This section looks for a longitudinal speed of sound of 6.975 km/s, within 0.200 km/s, among 13 crystals of space group C2/m. We compute the longitudinal speed of sound of each candidate separately, with SevenNet-l3i5 in SevenNet.

The known mean atomic mass of the candidates is as follows.

| candidate | mean atomic mass (u) |
|---|---|
| K8NbGaO8 | 33.52 |
| MgAl4SnO8 | 27.07 |
| Mg4Cd3O7 | 39.03 |
| NaLi2Rh3O6 | 36.80 |
| Cr2Al2C3 | 27.71 |
| TlAu7O4 | 137.26 |
| Cu5AuSn6 | 102.25 |
| Ni2Cu3 | 61.60 |
| Zr2Ti3N5 | 39.61 |
| MnFe6 | 55.72 |
| LaInAu2O4 | 88.96 |
| TaPb2AsS6 | 86.26 |
| Zn2Cd5O7 | 57.49 |

For crystals of space group C2/m, a higher mean atomic mass mostly goes with a lower longitudinal speed of sound. The search uses this trend to pick candidates. MgAl4SnO8 is calculated first. It gives 7.881 km/s. This is too high. So a crystal with a higher mean atomic mass is next: Zr2Ti3N5, with a mean atomic mass of 39.61 u. It gives 8.523 km/s. The result for Zr2Ti3N5 moved away from the target. This goes against the rule of thumb. So the mean atomic mass is not all that counts. The search goes on. Since the result is too high, Ni2Cu3 comes next. Its mean atomic mass of 61.60 u is higher. The calculation gives 5.083 km/s. By a straight line through the last two results, the target needs a mean atomic mass of about 49.51 u. We pick MnFe6, whose mean atomic mass of 55.72 u is closest. It gives 7.086 km/s. This is the crystal that was looked for. The search took four runs.